Among 9 crystals that contain nitrogen, a crystal with a band gap of 1.761 eV within 0.100 eV is sought. The candidates are calculated one after another with PBE+D3 in SIESTA.

The volume per atom of each candidate, known from earlier calculations, is listed in the following table.

```
candidate,structure,volume per atom (Å³)
GaAlN2,P3m1,11.118
CdSiN2,R3m,12.393
GaInN2,P3m1,13.925
Si3N4,Fd-3m,8.424
Sn3N4,Fd-3m,13.917
AlBPN,P-6m2,15.400
AlN,zinc blende,10.573
ZnGeN2,Pna2_1,11.712
Ge3N4,Fd-3m,10.369
```

Earlier results for crystals that contain nitrogen show that those with a larger volume per atom mostly have a smaller band gap. This trend was used to guide the choice of candidates. The first crystal examined is Sn3N4, and its band gap is 0.000 eV. This result is too low, so a crystal with a smaller volume per atom is taken next: AlN, with a volume per atom of 10.573 Å³. It gives 3.303 eV. The last two results, joined by a straight line, indicate a volume per atom of approximately 12.134 Å³. The candidate closest to this, CdSiN2 (12.393 Å³), gives 0.000 eV. From a straight line through the last two points, the target is expected near a volume per atom of 11.423 Å³. Among those remaining, ZnGeN2 (11.712 Å³) is nearest, and its calculation gives 1.783 eV. The target of 1.761 eV is reached within the tolerance, and the search was completed after four runs with this crystal.